**Finding the strain along [010] under uniaxial stress that gives AlAg6Bi (Pmm2) a target mean nearest-neighbour distance**

We look for the strain along [010] under uniaxial stress that brings the mean nearest-neighbour distance of AlAg6Bi (Pmm2) to 2.886 Å, with a tolerance of 0.001 Å. Each run uses PBE in the unnamed plane-wave code. For this task, you pick your runs from -0.75, 0, +0.75 and +1.5 % and from nothing else.

At 0 %, the first calculation yields 2.884 Å. Too low, and with only one point you cannot tell the direction. The next run, at +0.75 %, gives 2.880 Å. That step made things worse, so you turn back and try −0.75 %, which yields 2.886 Å. The value is within the tolerance, and the search ends after three runs.